The task is to find the biaxial strain in its plane at which the minimum direct gap of Pb2SeS (single layer) reaches 1.178 eV, within 0.008 eV. Calculations with PBEsol in GPAW answer this. Calculations are available only at -1.6, -0.8, 0, +0.8 and +1.6 %.

Run 1 is at 0 % and gives 1.238 eV. The target is lower than this. To learn which way to go, a second run is made at +0.8 %. It yields 1.284 eV. A straight line through the last two runs reaches the target at about -1.04 %. The nearest available setting is -0.8 %. It gives 1.197 eV. The change was in the right direction but too small. So the search moves on to -1.6 %. The value there is 1.174 eV. This is within the tolerance. The search ends here.